The share of P replaced by As at which the volume per atom of BP (wurtzite) reaches 12.227 Å³, within 0.100 Å³, is determined from LDA calculations performed with GPAW. The accessible settings were limited to 0, 25, 50, 75 and 100 %, and no intermediate values were considered.

An initial run at 75 % yields 12.778 Å³. As this value lies above the target and the direction of change is not yet known, a second run is performed at 25 %, giving 11.806 Å³. A straight line through the last two runs reaches the target at about 47 %. The nearest available setting, 50 %, gives 12.281 Å³. The result falls within the tolerance, and the search was terminated at this point.